## Tuning the band gap of Ba3SrNb2O9 (P6_3/mmc) by biaxial strain in the (0001) plane

Target: a band gap of 3.511 eV for Ba3SrNb2O9 (P6_3/mmc), within 0.004 eV. I vary the biaxial strain in the (0001) plane and calculate with PBE, using Quantum ESPRESSO. I have no settings other than -2.25, -1.5, -0.75 and 0 % to work with.

I begin with 0 % and get 3.423 eV. Since the first run sat at an extreme setting and gave too low a value, only one direction is left to search. The next run used -1.5 %. It gave 3.494 eV. Still short of the target. I move further, to -2.25 %: 3.512 eV. This is close enough to 3.511 eV. The search ends after three runs.